For Na3AsP2H18 (P-3m1), the biaxial strain in the (10-10) plane is adjusted until the volume per atom comes to 9.14 Å³, within 0.01 Å³. The volume per atom is calculated with PBE in VASP 6.6.1. Runs are available only at -1.5, -0.75, 0, +0.75 and +1.5 %.

The search starts at 0 %. The result is 9.27 Å³.

So far the result is too high. Because stretching a crystal usually gives it more volume, the search moved to -1.5 %. That run gave 9.14 Å³. This is within the tolerance of the target, so the search stops.